Goal: a density of 4.89 g/cm³ for Ba2TiOF6 (Cc), within 0.01 g/cm³, by adjusting the strain along [010] under uniaxial stress. All runs use PBEsol in Quantum ESPRESSO. In this workflow I am limited to the settings -3, -1.5, 0, +1.5 and +3 %.

Starting at 0 %, I get 4.94 g/cm³. At this point the result was too high. It is known that stretching a crystal usually lowers its density, so the next run used +1.5 % and gave 4.92 g/cm³. From the last two runs, a linear estimate gives roughly +3.7 %. I use +3 %, as close as the settings allow, and get 4.89 g/cm³. That is within the tolerance, so the search stops here.